At which biaxial strain in the (0001) plane does the mean nearest-neighbour distance of Al2AsP (R3m) reach 2.418 Å, within 0.001 Å? You answer this with WC calculations in GPAW 26.7.0. You can run the calculation only at 0, +1.2, +2.4 and +3.6 %.

The first run, at +1.2 %, gives 2.403 Å.

The current value is too low. From physics we know that stretching a crystal usually moves its atoms apart, so +3.6 % is the sensible next choice. It yields 2.417 Å. The value is within the tolerance, and the search ends after two runs.